We are looking for a transverse speed of sound of 1.8 km/s, within 0.1 km/s, among 9 crystals of the CsCl type. The transverse speed of sound is calculated for one crystal at a time, with SevenNet-0 in SevenNet.

To guide the choice, we use the mean atomic mass, which is known for all candidates:

\begin{tabular}{lr}
\hline
candidate & mean atomic mass (u) \\
\hline
AlRu & 64.0 \\
LiMg & 15.6 \\
ScCd & 78.7 \\
YIr & 140.6 \\
LiGd & 82.1 \\
CaPd & 73.2 \\
LaZn & 102.1 \\
GdAg & 132.6 \\
AlIr & 109.6 \\
\hline
\end{tabular}

Among crystals of the CsCl type, a higher mean atomic mass has mostly gone with a lower transverse speed of sound in earlier results, which tells us where to look.

Starting with LaZn, we get 1.5 km/s. Being below the target, the result points to a lower mean atomic mass. For LiGd (mean atomic mass 82.1 u), the calculation gave 1.8 km/s. The result is close enough, so the search can stop here with this crystal.